Here we search 9 crystals that contain potassium for a band gap of 4.097 eV within 0.200 eV. We run PBEsol calculations in SIESTA, one candidate after the other. Keep in mind that the structures were not relaxed with the same method: the relaxation was done with r2SCAN. The mean atomic mass of all candidates is known beforehand and is given in the table.

| candidate | structure | mean atomic mass (u) |
|---|---|---|
| KZr2BiO6 | P4/mmm | 53 |
| K4CdAs2 | R-3m | 60 |
| K3TaNb2O9 | Amm2 | 42 |
| KMnAgCl6 | P312 | 46 |
| K3MgCd2F9 | P-3m1 | 36 |
| KAlF4 | I-4m2 | 24 |
| KLaHf2O6 | P4/mmm | 63 |
| K3SiH7 | P4/mbm | 14 |
| CsKAl2F8 | P-4m2 | 31 |

The search is guided by a trend seen in earlier results for crystals that contain potassium, where a higher mean atomic mass mostly goes with a smaller band gap.

The search starts at KZr2BiO6, and the band gap we obtain is 1.934 eV. Since we are below the target, we move to a lower mean atomic mass. The candidate is K3MgCd2F9 (36 u), and it gives 4.118 eV. That is within the tolerance, so this crystal is the one we wanted.